The target is a formation energy of -0.277 eV/atom, within 0.020 eV/atom. The candidates are 8 crystals of four elements. Each run uses PBEsol in VASP on one candidate. Earlier calculations give the volume per atom for every candidate. They are listed below.

| candidate | volume per atom (Å³) |
|---|---|
| TiTa2NbO8 (P-1) | 11.40 |
| La2InRu6Si3 (Pmm2) | 17.33 |
| Ge4BiSb3Se10 (Pm) | 25.81 |
| NaCu2SbS4 (I-42m) | 21.29 |
| AlGa4In3As8 (Pm) | 24.76 |
| Mg3BiAs2P (P-6m2) | 29.23 |
| Sc4ZnAs4S (R3m) | 26.00 |
| Ti6TaNbSi8 (Cmmm) | 14.49 |

For crystals of four elements, earlier results link volume per atom and formation energy. A higher value of one mostly comes with a higher value of the other. The choice of candidates follows this.

The search starts with Ge4BiSb3Se10. The result is -0.218 eV/atom. This is above the target. The next crystal is AlGa4In3As8, whose volume per atom of 24.76 Å³ is smaller. It gives -0.252 eV/atom. The value is above the target. The next candidate should have a smaller volume per atom. La2InRu6Si3 has 17.33 Å³, and it gives -0.434 eV/atom. This is below the target. The next crystal is NaCu2SbS4, whose volume per atom of 21.29 Å³ is larger. It gives -0.396 eV/atom. This search found no crystal that meets the target of -0.277 eV/atom. After four runs, the expected volume per atom lies between 21.29 Å³ and 24.76 Å³. None of the candidates not yet tried has a value there. The closest result came from AlGa4In3As8, at -0.252 eV/atom.